I looked for a crystal among 15 crystals that contain tungsten whose density of states near the Fermi level is 0.484 states/eV per atom, allowing 0.030 states/eV per atom either way, using LDA in Quantum ESPRESSO on one candidate at a time. The mean nearest-neighbour distance of each candidate is known from earlier calculations:

```
candidate,mean nearest-neighbour distance (Å)
TiNb2WC4 (P3m1),2.0670
WMoN2 (P6_3/mmc),2.1452
WMo4 (I4/m),2.6960
AgW (CsCl type),2.7309
W4N3 (I4/mmm),2.1055
W2MoN3 (P-6m2),2.1496
VWO4 (Cmmm),1.9118
WSiC2 (P3m1),1.9172
WO2F (P4/mmm),1.9112
WN (WC type),2.1710
AlCo2W (P4/mmm),2.4506
TaWTeS3 (P3m1),2.4818
TiTaWMo (Cmm2),2.6716
CoWGe (P3_112),2.4936
TaCrWC (P-3m1),2.2514
```

For crystals that contain tungsten, earlier results suggest that the density of states near the Fermi level is mostly higher when the mean nearest-neighbour distance is larger. I pick the next candidate with this in mind. The first candidate is WMoN2, and its density of states near the Fermi level comes out as 0.337 states/eV per atom. That is too low, so I take a crystal with a larger mean nearest-neighbour distance: TaCrWC, with 2.2514 Å. It gives 0.807 states/eV per atom. Going by a straight line through the last two results, the target lies near a mean nearest-neighbour distance of 2.1784 Å. The closest remaining candidate is WN, at 2.1710 Å, which gives 0.482 states/eV per atom. So this is the one, found after three runs.